Using r2SCAN in VASP 6.6.1, we calculate the minimum direct gap of BaS (rock salt) at several values of the pressure until it reaches 2.697 eV, within 0.007 eV. Calculations are available only at 0, 1, 2 and 3 GPa, so the answer has to be chosen from among these settings.

The first run, at 3 GPa, gives 2.562 eV. We started at one end of the available settings, and the value there is too low. Only the settings on the opposite side can help, so the next run uses 2 GPa and yields 2.605 eV.

A straight line through the last two runs reaches the target at about −0.1 GPa. The nearest available setting is 0 GPa, which gives 2.693 eV. With this result inside the tolerance, the search is finished.